## Target transverse strain of Al3InC3 (P-6m2) and the corresponding strain along [0001] under uniaxial stress

For Al3InC3 (P-6m2), the strain along [0001] under uniaxial stress that brings the transverse strain to 0.162 % within 0.020 % was sought through calculations with LDA in VASP. Results can be obtained at -1, -0.5, +0.5 and +1 %, and at no other settings.

At +0.5 %, the first calculation yielded -0.077 %. Because a crystal that is stretched in one direction usually shrinks across it, a value that is too low indicates on which side the next setting should lie. Accordingly, -0.5 % was tried, with a result of 0.073 %.

According to a straight line through the two latest results, the target lies at about -1.09 %. At -1 %, the nearest possible setting, 0.152 % was obtained. This result is within the tolerance, so the search was concluded.